## A screen of crystals of three elements by formation energy

Which of 11 crystals of three elements had a formation energy of -1.812 eV/atom, within 0.090 eV/atom? The formation energy was calculated for one candidate at a time with PBEsol in Quantum ESPRESSO 7.5. For each candidate, the volume per atom was known from previous calculations. These values are collected in the following table.

```
candidate	structure	volume per atom (Å³)
Na4H3Cl	Pm-3m	17.2
Na2MoO3	C2/m	11.1
Sn2SeS3	R-3m	23.9
TiWO4	Pmmm	10.8
AgHg2F3	P-3m1	14.9
LiTiO2	I4_1/amd	8.5
TaAlFe2	Heusler	12.5
HfSiGe	C2/c	16.5
GaIn3N4	R-3m	11.7
AgInTe2	R3m	33.3
VAg4O4	I-4	14.3
```

Among crystals of three elements, a larger volume per atom had mostly gone together with a higher formation energy in earlier results. The search made use of this.

HfSiGe was calculated first. Its formation energy came to -0.562 eV/atom. Too high, and the search moved to a smaller volume per atom, choosing LiTiO2 (8.5 Å³), which gave -2.759 eV/atom. Joining the last two results with a straight line suggested a volume per atom near 11.9 Å³. GaIn3N4, at 11.7 Å³, was the nearest remaining choice and gave 0.091 eV/atom. A straight line through the last two results put the target at a volume per atom of about 9.6 Å³. Of the remaining candidates, TiWO4 came nearest, with 10.8 Å³, and it gave -2.485 eV/atom. The value was too low, pointing to a larger volume per atom. The next candidate, Na2MoO3 with 11.1 Å³, gave -1.820 eV/atom. The match was close enough to -1.812 eV/atom, and the search among the crystals ended with this one.